At which biaxial strain in the (110) plane does the density of Na2CoNiAs2 (P-4m2) come to 4.931 g/cm³, within 0.010 g/cm³? Calculations with PBE in VASP answer this. Keep in mind that calculations are possible at -2.25, -1.5, -0.75 and 0 % only.

We start at 0 % and obtain 4.797 g/cm³. So far the result is too low, and it is known that stretching a crystal usually lowers its density. The search therefore continues with -0.75 % and obtains 4.851 g/cm³. Continuing in the same direction, a run at -1.5 % yields 4.902 g/cm³. A straight line through the last two runs reaches the target at about -1.93 %. The nearest available setting is -2.25 %, which gives 4.951 g/cm³. In the end, neither -2.25 % nor -1.5 % gives a result within the tolerance, although 4.931 g/cm³ lies between their results and the two settings are neighbours. The closer one is -2.25 %, at 4.951 g/cm³. A straight line through both results hits the target near -1.94 %.